### Tuning the volume per atom of WO3 (Pbcm) through the pressure

The aim is to find the pressure at which WO3 (Pbcm) has a volume per atom of 13.20 Å³, to within 0.04 Å³. The runs use PBEsol in the unnamed code. Keep in mind that runs are restricted to -2, -1, 0, 0.3, 0.7, 1.5, 3, 5 and 10 GPa.

We start at 0.3 GPa and get 13.88 Å³. We are too high at the moment. Since pressure lowers the volume per atom, 3 GPa is the sensible next step. It comes out at 13.67 Å³. A straight line through the last two runs reaches the target at about 9.04 GPa. The nearest available setting is 10 GPa, which gives 13.22 Å³. This meets the target, and we stop.